### Finding the strain along [1-100] under uniaxial stress at which NbS (NiAs type) reaches a target volume per atom

We sought the strain along [1-100] under uniaxial stress at which the volume per atom of NbS (NiAs type) reaches 15.74 Å³, within 0.02 Å³, using PET-MAD-S 1.6 calculations in UPET 0.3.1. Only the settings -3, -1.5, 0, +1.5 and +3 % are accessible in the present set of runs.

We started at 0 %, which gives 15.66 Å³. At this stage the result was too low. It is known that stretching a crystal usually gives it more volume, so +1.5 % was chosen next, giving 15.75 Å³. No further settings were tried, as this value falls within the tolerance. The search thus required two runs. The interpolated setting for exactly 15.74 Å³ is about +1.33 %.